Question: which of 12 crystals of space group Pmm2 reaches a minimum direct gap of 1.4 eV, within 0.1 eV? I answer it one calculation at a time, with PBEsol in Quantum ESPRESSO 7.5. Known volumes per atom of the candidates, from earlier calculations:

<table>
<tr><th>candidate</th><th>volume per atom (Å³)</th></tr>
<tr><td>BaTiSO2</td><td>17.29</td></tr>
<tr><td>Al2In4AsP5</td><td>23.98</td></tr>
<tr><td>BeCdTeSe</td><td>24.82</td></tr>
<tr><td>AlGa3P4</td><td>20.18</td></tr>
<tr><td>SrZrTiPbO6</td><td>13.32</td></tr>
<tr><td>YSc2InN4</td><td>12.30</td></tr>
<tr><td>Ca2ZrTiO6</td><td>13.05</td></tr>
<tr><td>Li2TaNbO6</td><td>12.29</td></tr>
<tr><td>BaZr2SnO6</td><td>14.51</td></tr>
<tr><td>Pb4Te2SeS</td><td>30.13</td></tr>
<tr><td>ScTi2TlS6</td><td>21.12</td></tr>
<tr><td>Al2GaBN4</td><td>9.44</td></tr>
</table>

My choice follows earlier results for crystals of space group Pmm2, in which the minimum direct gap is mostly smaller where the volume per atom is larger.

First candidate: BeCdTeSe. Result: 1.0 eV. Too low a result was obtained, and the next candidate, ScTi2TlS6, was picked for its smaller volume per atom of 21.12 Å³. Its result is 0.6 eV. The rule of thumb fails for ScTi2TlS6: its result moved away from the target. The volume per atom alone is not enough. I continue. Because the result is too low, we choose BaZr2SnO6 next, whose volume per atom of 14.51 Å³ is smaller. Its value is 3.0 eV. Linear estimate: the target lies near a volume per atom of 18.92 Å³. The closest remaining candidate is AlGa3P4 (20.18 Å³), which gives 1.5 eV. So this is the one, and I stop here.